Which biaxial strain in the (001) plane gives NbWMoSi6 (Fmm2) a volume per atom of 14.27 Å³? The tolerance is 0.06 Å³. Runs with PET-MAD-S 1.6 in UPET 0.3.1 settle this. Only the settings -2.4, -1.2, 0, +1.2 and +2.4 % are available for runs.

Run one is at 0 %. It gives 13.67 Å³. It is known that stretching a crystal usually gives it more volume. The value reached so far is too low. The next run therefore uses +1.2 %. Its result is 13.95 Å³. By a linear estimate, the target lies near +2.6 %. The next run uses +2.4 %, which is nearest. It gives 14.24 Å³. This lies within the tolerance, and the search ends.

The following table records each run described above, from first to last.

| strain (%) | volume per atom (Å³) |
|---|---|
| 0 | 13.67 |
| 1.2 | 13.95 |
| 2.4 | 14.24 |